In search of the right thickness of a film with (100) faces: the mean nearest-neighbour distance of W2MoSi6 (C2/m)

At which thickness of a film with (100) faces does the mean nearest-neighbour distance of W2MoSi6 (C2/m) come to 2.558 Å, within 0.005 Å? I tried to answer this with PBEsol calculations in the unnamed code. The settings available to me were limited to 3.9, 7.8, 11.7 and 15.6 Å.

I began with 3.9 Å, which gives 2.440 Å. Because I had started at an extreme setting and fallen short, there was only one direction left to go. I moved to 11.7 Å and obtained 2.548 Å. Right direction, not far enough. The next run, at 15.6 Å, gives 2.561 Å. This falls within the tolerance, and I stopped there.